The question addressed is at which biaxial strain in the (001) plane the minimum direct gap of Y2Cl3 (C2/m) comes to 0.819 eV, within 0.004 eV. It is answered with AM05 calculations in VASP. The crystal structures had been relaxed beforehand with PBE. Runs are possible only at the following settings: 0, +1.2, +2.4 and +3.6 %.

A first run is made at 0 % and gives 0.765 eV. +1.2 % was chosen next and gave 0.792 eV. It was selected because the first run, made at an extreme setting, gave a value that was too low, which leaves only the settings on one side. A linear estimate from the last two runs places the target at about +2.4 %. The run is made at +2.4 %, the nearest available setting, and gives 0.820 eV. The tolerance is met, and the search is concluded after three runs.

All runs described above are listed below in the order in which they were made.

| strain (%) | minimum direct gap (eV) |
|---|---|
| 0 | 0.765 |
| 1.2 | 0.792 |
| 2.4 | 0.820 |